Among 11 crystals that contain barium, one with a maximum zone-centre phonon frequency without LO shift of 1302.0 cm⁻¹, within 50.0 cm⁻¹, was sought. Candidates were calculated one after another with PBE in GPAW 26.7.0.

For reference, the candidates' volumes per atom from earlier calculations were as follows.

```
candidate         structure  volume per atom (Å³)
BaLi2Se2             I4/mmm                23.537
BaSnN3     cubic perovskite                15.812
BaC2                 I4/mmm                23.321
Ba3SbN                Pm-3m                34.243
Ba2SnO4              I4/mmm                16.966
BaGaGeH                P3m1                21.875
BaSe              rock salt                37.111
BaTiTe2H2              Pmm2                20.274
BaCd2SeC               P3m1                24.274
BaSrZr2O6              Imm2                14.609
BaCa2AsP               P4mm                36.720
```

For crystals that contain barium, earlier results indicated that the maximum zone-centre phonon frequency without LO shift was mostly lower when the volume per atom was larger. Candidates were picked on that basis.

First, BaGaGeH was calculated. Its maximum zone-centre phonon frequency without LO shift came out as 1095.2 cm⁻¹. Since the value fell short of the target, BaTiTe2H2 was chosen for its smaller volume per atom of 20.274 Å³. Its result was 1293.5 cm⁻¹. The match was found here, after two runs.